## SiGeSn2 (P3m1): pressure for a specified lattice parameter a

This search finds the pressure for which SiGeSn2 (P3m1) reaches a lattice parameter a of 4.25 Å, with a tolerance of 0.01 Å. Runs use PBE in GPAW. Calculations can be set up at 0, 1.5, 3 and 4.5 GPa and at no other settings.

At 0 GPa, the result is 4.33 Å. Pressure usually shortens the lattice parameters. As the value is too high, 1.5 GPa is the next setting to try. It gives 4.28 Å. A straight line through the last two runs reaches the target near 2.4 GPa. The nearest available setting, 3 GPa, gives 4.25 Å. This is close enough to 4.25 Å. The search is complete.